### Target lattice parameter c of ZnCd3Te4 (Amm2) and the corresponding share of Te replaced by Se

For ZnCd3Te4 (Amm2), the share of Te replaced by Se that brings the lattice parameter c to 12.94 Å within 0.04 Å was sought through calculations with r2SCAN in VASP 6.6.1. Calculations can be performed only at the following settings: 0, 25, 50, 75 and 100 %.

At 75 %, the first calculation yielded 12.27 Å.

As the value was too low and the direction of change was not yet known, a second run was made at 100 %. It gave 12.07 Å.

As the value moved away from the target, the next run was placed at 25 %, on the other side. It gave 12.70 Å.

The change was in the correct direction but insufficient. A run at 0 %, further along, gave 12.92 Å.

As this falls within the tolerance, no further settings were examined.